This section searches 13 crystals that contain lanthanum for one with a volume per atom of 15.14 Å³ within 0.50 Å³. Each candidate's volume per atom is calculated in turn with PBE+U, using VASP.

The search is guided by the mean atomic mass, which is already known for all candidates:

| candidate | structure | mean atomic mass (u) |
|---|---|---|
| LiLaV3O8 | P3 | 32.8 |
| LaEuCo2Ge4 | Immm | 87.4 |
| LaGd2Co2 | R-3 | 114.3 |
| La3SmFe4O12 | Pm | 49.1 |
| La2Eu3Al2Ir3 | I2_13 | 136.4 |
| BaLaFe2O5 | Pmma | 52.0 |
| LaCo7O12 | Im-3 | 37.2 |
| LaMnW2O8 | P-1 | 57.5 |
| La2FeNiO6 | P2_1/c | 48.8 |
| La2NiO4 | Cmce | 57.2 |
| La4Ni3O10 | I4/mmm | 52.5 |
| La2MnNiO6 | P2_1/c | 48.7 |
| La2Cr2GeO9 | C2/m | 42.7 |

Previous results show a tendency, within crystals that contain lanthanum, for a higher mean atomic mass to go with a larger volume per atom. This informs the order in which candidates are examined.

Starting with La2Eu3Al2Ir3 gives a volume per atom of 25.28 Å³.

This is too high, so a crystal with a lower mean atomic mass comes next: LaMnW2O8, whose mean atomic mass is 57.5 u. It gives 14.31 Å³.

This is too low, so a crystal with a higher mean atomic mass comes next: LaEuCo2Ge4, whose mean atomic mass is 87.4 u. It gives 19.08 Å³.

On the basis of the search rule and the values obtained, the required mean atomic mass lies between 57.5 u and 87.4 u. None of the candidates not yet calculated has a mean atomic mass in this interval, and the search therefore stops here. The nearest value obtained was 14.31 Å³, for LaMnW2O8.